Target volume per atom for ZrHf2Te2Se4 (C2/m): a search over biaxial strain in the (100) plane

The question addressed is which biaxial strain in the (100) plane gives ZrHf2Te2Se4 (C2/m) a volume per atom of 27.508 Å³ to within 0.100 Å³. The answer comes from a series of PBE+D3(BJ) calculations in VASP. Runs are possible only at the following settings: 0, +1.5, +3 and +4.5 %.

A first calculation at 0 % yields 25.981 Å³. It is known that stretching a crystal usually gives it more volume. With the value so far too low, the workflow continues on the side this indicates and calculates +1.5 %, which yields 26.579 Å³. The linear estimate from the last two runs is about +3.8 %. Taking the nearest available setting, +4.5 %, the calculation gives 27.894 Å³. From the last two points, a linear estimate places the target at roughly +3.6 %. The run at +3 %, the closest setting on offer, returns 27.223 Å³. The search ends without a setting that satisfies the tolerance. Its best result comes from +3 %, at 27.223 Å³. Since the target of 27.508 Å³ falls between the values for the adjacent settings +3 % and +4.5 %, a linear estimate between them puts the matching setting near +3.6 %.